An effective hole mass of 2.3 mₑ, within 0.1 mₑ, is the target for a search among 15 crystals of space group C2/m. The calculations use PBEsol in GPAW, one candidate after another.

The following table lists the band gap for every candidate, taken from earlier calculations.

| candidate | band gap (eV) |
|---|---|
| K4CuAgP2 | 1.1 |
| TiGe3O8 | 1.7 |
| HfSi2GeO8 | 3.1 |
| Cs2GeSe3 | 1.6 |
| TaPb2BiO6 | 1.6 |
| Zr3GeO8 | 2.2 |
| K2WO4 | 4.5 |
| SrCaMg4Sb4 | 0.8 |
| Ta2CdO6 | 3.6 |
| NaIn2AgS4 | 0.8 |
| Zr3SiO8 | 2.4 |
| Sc3Al3In2N8 | 1.1 |
| KNa2N9 | 4.1 |
| SiGe3Sn2N8 | 0.9 |
| Li2ScBiS4 | 1.4 |

For crystals of space group C2/m, earlier results link a larger band gap to a larger effective hole mass in most cases. The choice of the next candidate follows this trend.

For the first candidate, TaPb2BiO6, the effective hole mass comes out as 0.5 mₑ. This is too low, so the next candidate has a larger band gap: KNa2N9, at 4.1 eV. It gives 2.3 mₑ. The result lies within the tolerance, so this crystal is the one sought. The search took two runs.